This section searches 15 crystals that contain aluminium for a minimum direct gap of 0.63 eV, within 0.07 eV. Calculations are done individually with GPAW, using PBE+D3(BJ). Values of mean nearest-neighbour distance for each candidate, from earlier calculations, are listed below.

| candidate | structure | mean nearest-neighbour distance (Å) |
|---|---|---|
| Al2AsP | P3m1 | 2.390 |
| Al2InP3 | P3m1 | 2.385 |
| AlCuTe2 | I-42d | 2.578 |
| AlB3As4 | Pmm2 | 2.012 |
| Al4Se3S | P-6m2 | 2.420 |
| Al2GaN3 | P3m1 | 1.905 |
| Al8Te2Se5S | P3m1 | 2.489 |
| Al2GaAs3 | P3m1 | 2.458 |
| Al2SbP | P-4m2 | 2.464 |
| AlBN2 | P-3m1 | 1.660 |
| Al3GaP4 | P-43m | 2.364 |
| Al3Ga5Te8 | P3m1 | 2.577 |
| AlBBiAs | R3m | 2.250 |
| AlGa2N3 | P3m1 | 1.934 |
| Al2GaIn9Te3Se9 | P31m | 2.636 |

Earlier results show that minimum direct gaps of crystals that contain aluminium mostly fall as their mean nearest-neighbour distances rise. The choice of candidates follows this.

AlBBiAs is calculated first and gives 0.33 eV. Since the value is below the target, AlGa2N3 is chosen next for its smaller mean nearest-neighbour distance of 1.934 Å. It yields 2.18 eV. Since the value is above the target, AlB3As4 is chosen next for its larger mean nearest-neighbour distance of 2.012 Å. It yields 0.59 eV. The crystal therefore matches the target, and no further candidates are needed.